At what biaxial strain in the (0001) plane does the strain normal to the plane of Si3Ge7 (R3m) reach -1.2 %, to within 0.1 %? We answer this with PBEsol calculations in GPAW. Since calculations could be done at -3, -1.5, +1.5 and +3 % only, the question must be answered among these values.

Starting at -1.5 %, we find 0.6 %. Because a crystal that is stretched in a plane usually gets thinner across it and the current value is too high, the search moves to +1.5 %. The result there is -0.6 %. A straight line through the last two runs reaches the target at about +3.0 %. The nearest available setting is +3 %, which gives -1.2 %. That is close enough to -1.2 %, and the search stops after three runs.